## Finding the thickness of a film with (110) faces that gives LiCl (rock salt) a set electron affinity

For LiCl (rock salt), the thickness of a film with (110) faces that gives an electron affinity of 1.31 eV, within 0.01 eV, is sought with r2SCAN calculations in VASP. Available settings for runs: 3.6, 5.4, 7.2 and 9 Å, and none in between.

Run one: 5.4 Å, with 1.29 eV.

The value falls short of the target, and the right direction is not yet clear. At 3.6 Å, the result is 1.31 eV. The result lies within tolerance, and the search is complete after two runs.